### The share of O replaced by F at which SnO2 (Pbcn) reaches the lattice parameter c I was after

At which share of O replaced by F does the lattice parameter c of SnO2 (Pbcn) come to 5.354 Å, within 0.006 Å? I tried to answer this with r2SCAN calculations in the unnamed plane-wave code. Only the following settings could be computed: 0, 3.12, 6.25 and 12.5 %.

At 3.12 %, the result is 5.268 Å. The result is too low, and I do not yet know which way to turn. At 12.5 %, I get 5.355 Å. Since this is within the tolerance, there was no need for another run. Between the runs, an interpolation puts the exact value of 5.354 Å at roughly 12.39 %.